Finding a crystal with a set effective electron mass among crystals of two elements

Search over 12 crystals of two elements for an effective electron mass of 0.381 mₑ, to within 0.010 mₑ. Calculations: PBEsol in Quantum ESPRESSO 7.5, one crystal at a time.

Earlier calculations already give the band gap of every candidate. Listed below.

| candidate | structure | band gap (eV) |
|---|---|---|
| NaH | rock salt | 3.6 |
| Li3As | P6_3/mmc | 0.5 |
| TlCl | CsCl type | 1.8 |
| K2O | rutile | 0.7 |
| RbCl | rock salt | 4.9 |
| Si2Ge | P3m1 | 0.4 |
| Si3N4 | Fd-3m | 3.3 |
| Ga2O3 | Ia-3 | 2.5 |
| CdF2 | P6_222 | 3.7 |
| P2Se5 | Fdd2 | 0.5 |
| SiO2 | P6_3/mmc | 5.5 |
| AlP | wurtzite | 1.8 |

For crystals of two elements, a larger band gap has mostly gone with a larger effective electron mass in earlier results. This guides the choice here. The first crystal calculated is RbCl, giving 0.419 mₑ. Going to a smaller band gap because the value is too high: CdF2, band gap 3.7 eV, result 0.604 mₑ. The result for CdF2 moved away from the target, against the rule of thumb, so band gap is not all that counts. Carrying on. Result above target. Next candidate Li3As, whose band gap of 0.5 eV is smaller. It gives 0.280 mₑ. Since the last result is too low, tried TlCl (a larger band gap, 1.8 eV) and got 0.208 mₑ. This went the wrong way. TlCl does not follow the rule, so there is more to it than the band gap. Search continues. Since the last result is too low, tried NaH (a larger band gap, 3.6 eV) and got 0.462 mₑ. From a linear estimate the target should lie at a band gap of about 3.0 eV. The nearest candidate still untried is Si3N4, at 3.3 eV, which gives 0.382 mₑ. Match found: this is the crystal that was looked for. Search closed.